The question is which of 10 crystals that contain sulfur has a longitudinal speed of sound of 3.252 km/s, within 0.070 km/s. I calculated the longitudinal speed of sound for one candidate at a time, with PBEsol in the unnamed code.

The mean atomic mass is already known for each candidate. Here it is:

```
candidate            mean atomic mass (u)
CaMgAlAgS4 (I-4)                       41
CdCuAgSiS4 (I-4)                       55
BeAg2SnS4 (I-4)                        59
Cd3SeS2 (Imm2)                         80
MgZn5S6 (Pmm2)                         45
BaMgSO (Cmcm)                          52
Pb8Te4SeS3 (R-3m)                     146
Ba2AlOsS6 (Fm-3m)                      68
HgPbSeS (P4/mmm)                      130
Zn2Hg2TeSe2S (P3m1)                   106
```

Earlier results for crystals that contain sulfur show that those with a higher mean atomic mass mostly have a lower longitudinal speed of sound. I used that to choose among the candidates.

I started with Zn2Hg2TeSe2S, which gives 3.389 km/s. The value is too high. Next came HgPbSeS, with a higher mean atomic mass of 130 u. That gives 3.233 km/s. That matches the target of 3.252 km/s. The search ends with this crystal, after two runs.